It is to be found which of 11 crystals of four elements reaches an effective electron mass of 0.37 mₑ to within 0.03 mₑ. For this, PBE calculations in VASP 6.6.1 are run on one candidate at a time. Earlier calculations provide the band gap of every candidate, as shown below.

```
candidate	band gap (eV)
La3Al2GaO9 (P-3m1)	3.4
ScInPN (P3m1)	0.8
AlGaIn4P6 (Pm)	0.8
Sr3Zr2PbO9 (P4/mmm)	1.1
MgZn3Cd2O6 (C222)	0.5
AlInCu2O4 (P-31m)	0.9
Sr2HfSnO6 (I4/m)	3.9
YAl3In4N8 (Cm)	0.9
BaSrZr2O6 (Cmmm)	3.2
Al2Ga2As3N (C2)	0.4
LaScAl2O6 (I-42m)	3.1
```

Earlier results for crystals of four elements show that those with a larger band gap mostly have a larger effective electron mass. This trend is used to guide the choice of candidates.

A first calculation was made for YAl3In4N8, giving 0.15 mₑ.

Since the result was too low, Sr3Zr2PbO9 was chosen next for its larger band gap of 1.1 eV. A value of 0.34 mₑ was obtained.

With this result, the crystal sought is identified, and the search is stopped.